Among 12 crystals of space group Pm-3m, the search is for a crystal with a density of states near the Fermi level of 0.64 states/eV per atom, within 0.03 states/eV per atom, and the candidates are taken one by one and calculated with BEEF-vdW using VASP 6.6.1.

The volume per atom of each candidate, known from earlier calculations, is listed in the following table.

```
candidate,volume per atom (Å³)
Y3AlO,21.250
Sr3InO,29.173
Y3InO,22.108
Zr4C3N,12.857
Y3GaO,20.973
HfNb3CN3,11.164
Hf3CuN4,11.362
Ti4C3N,10.030
Hf3CdN4,12.146
Ba3InO,34.147
HfTi3CN3,10.362
Hf4C3N,12.334
```

Among crystals of space group Pm-3m, a larger volume per atom has mostly gone together with a higher density of states near the Fermi level in earlier results, which provides a guide for the search.

The first candidate is HfTi3CN3, and its density of states near the Fermi level is calculated to be 0.37 states/eV per atom.

Since this is too low, a crystal with a larger volume per atom is taken next: Y3GaO, with a volume per atom of 20.973 Å³, which gives 0.60 states/eV per atom.

Drawing a straight line through the two most recent results places the target near a volume per atom of 22.818 Å³, so Y3InO, the closest of those left at 22.108 Å³, is calculated next and yields 0.63 states/eV per atom.

It follows that this is the crystal being looked for, found after three runs.